The aim here is to find the share of Ge replaced by Cd at which GeS (R3m) attains a lattice parameter a of 3.826 Å, to within 0.003 Å. The answer comes from calculations with PBEsol, run in VASP. Calculations are available only at the following settings: 0, 25, 50, 75 and 100 %.

A first calculation at 0 % yields 3.761 Å.

The search began at the very edge of the available settings, and that first result fell short. The next step was therefore 50 %, and it produced 3.787 Å.

The change was in the right sense but too small, and the search proceeds further, to 75 %, where the result is 3.816 Å.

That moved in the right direction, though not sufficiently. Continuing to 100 % yields 3.825 Å.

The result falls within the tolerance, which concludes the search.